**TiNbW2O8 (Pmmm): strain along [010] under uniaxial stress required for a given volume per atom**

We seek the strain along [010] under uniaxial stress that brings the volume per atom of TiNbW2O8 (Pmmm) to 11.11 Å³, within 0.01 Å³, using r2SCAN calculations in GPAW. Runs can be made only at 0, +1, +2 and +3 %.

The first run is at +3 % and gives 11.30 Å³. Result so far: too high. Known relation: stretching a crystal usually gives it more volume. Next setting accordingly: +1 %. Value: 11.17 Å³. A straight line through the last two runs reaches the target at about +0.1 %. The nearest available setting is 0 %, which gives 11.11 Å³. This is close enough to the target, and the search ends here after three runs.

All runs described above are listed below in the order in which they were made.

| strain (%) | volume per atom (Å³) |
|---|---|
| 3 | 11.30 |
| 1 | 11.17 |
| 0 | 11.11 |